## Band gap of MgZnF4 (I4_1/amd) as a function of pressure

The aim is to find the pressure at which the band gap of MgZnF4 (I4_1/amd) reaches 4.654 eV, within 0.010 eV. Calculations with PBE in GPAW are used to answer this. Calculations are available only at 0, 2.5, 5 and 7.5 GPa, so the question can be answered only for these settings.

Starting at 0 GPa, the calculation returns 4.359 eV. Because the opening run at the extreme end of the range already produced a value below the target, the search could move in one direction only. At 5 GPa the result was 4.562 eV. According to a linear estimate from the last two runs, the target lies at about 7.3 GPa. A run at the nearest available setting, 7.5 GPa, gives 4.652 eV. In total three runs were needed, as this result falls within the tolerance.